This part looks for the pressure that gives Ge6Te2Se3S (C2/m) a lattice parameter c of 8.01 Å, within 0.01 Å. All runs use PBEsol in CP2K. The workflow supports runs at 0, 1.5, 3 and 4.5 GPa and at no other settings.

The starting point is 0 GPa, with a result of 8.08 Å. With the value too high at this point, the physics helps: pressure usually shortens the lattice parameters. Following that, the next setting is 3 GPa, which gave 7.95 Å. A linear estimate based on the last two runs gives about 1.6 GPa. The closest available choice is 1.5 GPa, which yields 8.01 Å. This is close enough to the target of 8.01 Å, and the search ends after three runs.